Crystals that contain magnesium: search by density

The goal is to find, among 12 crystals that contain magnesium, one with a density of 5.0 g/cm³ ± 0.1 g/cm³. Each candidate is calculated with MACE-MPA-0+D3(BJ) in MACE. The mean atomic mass of each candidate is already known:

```
candidate    structure  mean atomic mass (u)
MgSnS2            I4mm                    52
Mg3ZnO4            R3m                    25
Mg2ZnBe2O5        Imm2                    21
Mg2Cd4Te5Se         Cm                   101
Mg2TiSiO6           Cm                    22
MgHg4Te5          Imm2                   146
MgZnO2          Pmn2_1                    30
Mg3Zn4CdO8          Pm                    36
MgZn2CdS4           Pm                    49
MgZnI2Br2         Pmm2                    84
Lu2MgS4          I-42d                    72
MgPbO2            P4mm                    66
```

Among crystals that contain magnesium, a higher mean atomic mass has mostly gone with a higher density in earlier results. The search uses this to pick candidates.

1. For Mg3Zn4CdO8, the first candidate, the calculated density is 4.8 g/cm³.
2. Too low. The next candidate, MgZn2CdS4, has a higher mean atomic mass of 49 u and gives 3.8 g/cm³.
3. Contrary to the rule of thumb, MgZn2CdS4 moved the result away from the target. The mean atomic mass alone does not decide. Since the value is too low, we choose MgZnI2Br2, whose mean atomic mass is higher at 84 u. The result is 4.2 g/cm³.
4. The result is below the target. We move to a higher mean atomic mass and try Mg2Cd4Te5Se (101 u), which gives 5.0 g/cm³.

This is the crystal the search was looking for.